For Ru (hcp), the goal is a density of 12.27 g/cm³ within 0.01 g/cm³, and the strain along [0001] under uniaxial stress that gives it is sought through PET-MAD-S 1.6 calculations in UPET 0.3.1. Runs are possible at -2, -1, 0, +1 and +2 % only, so the answer has to be one of these settings.

The first run, at 0 %, gives 12.42 g/cm³.

With the value too high, the choice of the next setting follows from the fact that stretching a crystal usually lowers its density. It is +1 %, with a result of 12.35 g/cm³.

A straight line through the last two runs reaches the target at about +2.1 %. The nearest available setting is +2 %, which gives 12.27 g/cm³.

That result lies close enough to 12.27 g/cm³, so no further run is needed.

All runs described above are listed below in the order in which they were made.

| strain (%) | density (g/cm³) |
|---|---|
| 0 | 12.42 |
| 1 | 12.35 |
| 2 | 12.27 |